My target is an in-plane stress of 14.1 GPa for C (diamond), with a tolerance of 3.0 GPa. I vary the biaxial strain in the (111) plane and calculate each setting with LDA in GPAW 26.7.0. Runs are possible only at -2.4, -1.2, +1.2 and +2.4 %, so the answer has to come from these settings.

My first calculation was at -1.2 %. The result is -16.8 GPa. The value so far was too low. Since more stretching needs more tensile stress, I moved to +2.4 %, on the side this points to, and obtained 28.5 GPa.

A straight line through the last two runs reaches the target at about +1.3 %. The nearest available setting is +1.2 %, which gives 15.1 GPa. Since this is within the tolerance, no further runs were needed.

The table below lists all the runs I have described so far, in the order I made them.

```
strain (%)  in-plane stress (GPa)
-1.2                        -16.8
2.4                          28.5
1.2                          15.1
```